The search concerns HfSe2 (CdI2 type) and asks which strain along [1-100] under uniaxial stress brings its band gap to 0.161 eV, within 0.009 eV. The answer is obtained from LDA calculations in FLEUR MaX-R8.1. Structural relaxation had been performed separately, with HSE06+D3, before the values reported here were computed. Calculations are available only at -1.6, -0.8, 0, +0.8 and +1.6 %.

A first calculation at 0 % yields 0.328 eV. Since the result exceeds the target and the direction of the dependence is not yet known, a further run follows at -0.8 %. The result there is 0.246 eV. A linear estimate from the last two runs places the target at about -1.63 %. The run is made at -1.6 %, the nearest available setting, and gives 0.163 eV. This lies within the tolerance, and no further runs are required.